**Locating a wanted band gap among crystals that contain cadmium**

The task in this entry is to find, among 12 crystals that contain cadmium, one whose band gap is 0.55 eV within 0.06 eV. Each candidate is calculated separately with PBEsol in the unnamed code.

The following table collects the formation energies of the candidates, taken from earlier calculations.

| candidate | formation energy (eV/atom) |
|---|---|
| MgCd2Se3 (P3m1) | -0.78 |
| ZnCdTe2 (Pmc2_1) | -0.38 |
| CdSiAsP (I2_12_12_1) | -0.15 |
| MgCd2SeS2 (Imm2) | -0.85 |
| La2TiCdO6 (Fm-3m) | -2.72 |
| Cd4AuPd3Pb4 (C222) | -0.18 |
| Cd2PCl (R3m) | -0.34 |
| Cd2Cu4Si2TeSe7 (Cm) | -0.24 |
| Cd2HgSe2S (P3m1) | -0.46 |
| CdSi2 (CdI2 type) | 0.24 |
| CdPb5S6 (C2/m) | -0.55 |
| ZnCd3Te4 (P-43m) | -0.38 |

I choose candidates with the help of earlier results for crystals that contain cadmium: in these, the formation energy and the band gap mostly move in opposite directions, so a higher formation energy points to a smaller band gap.

Beginning with MgCd2SeS2, I get 1.48 eV.

Since the result lies above the target, I choose a candidate with a higher formation energy. It is CdSiAsP (-0.15 eV/atom), and the result is 1.12 eV.

The value exceeds the target. Next comes CdSi2, with a higher formation energy of 0.24 eV/atom, and it gives 0.00 eV.

The search ends without a match. From the results so far and the rule that guided the search, the wanted crystal should have a formation energy between -0.15 eV/atom and 0.24 eV/atom, but none of the untried candidates falls in that range. The closest result was that of CdSi2, at 0.00 eV.